Determination of the pressure that gives Al2In2SbN3 (P3m1) a specified volume per atom

To establish the pressure that gives Al2In2SbN3 (P3m1) a volume per atom of 15.945 Å³, within 0.020 Å³, a series of r2SCAN+D3(BJ) calculations is run in VASP. Calculations are available only at 0, 0.5, 1 and 2 GPa.

Initially, a run is made at 0 GPa. It returns 16.363 Å³. Pressure lowers the volume per atom, as is known. As the value so far is too high, the search continues with 0.5 GPa, which produces 16.255 Å³. A straight line through the two most recent results suggests the target near 1.94 GPa. The closest available setting is at 2 GPa, and there the value is 15.955 Å³. This satisfies the tolerance. The search therefore ends, having required three runs in total.